At which biaxial strain in its plane does the band gap of GeSe (single layer) come to 1.69 eV, within 0.02 eV? This was determined from r2SCAN calculations performed in VASP. The structures were not relaxed in this step but had already been optimised with PBE. Runs are available at 0, +1.5, +3 and +6 % and at no other settings.

The first calculation, at 0 %, gave 1.32 eV. An extreme setting was used for the first run, and its value fell short of the target. The remaining candidates therefore all lay to one side of it. Moving to +1.5 % gave 1.43 eV. From a linear estimate through the last two runs, the target should be reached at roughly +5.0 %. At +6 %, the closest accessible setting, the value was 1.70 eV. With this value inside the tolerance, the search was concluded.